Our task is to locate the share of Br replaced by I that brings the lattice parameter a of CsBr (CsCl type) to 4.38 Å, within 0.01 Å, by means of PBE calculations in SIESTA. The admissible settings for a run are 0, 25, 50, 75 and 100 %. No other values can be treated.

The first run, at 0 %, gives 4.30 Å. The first run was placed at one end of the range of settings, and its result came out too low. Only settings on one side are left to try, so the search moves to 25 %, which gives 4.38 Å. The result therefore meets the target within the tolerance. In total, two runs were needed.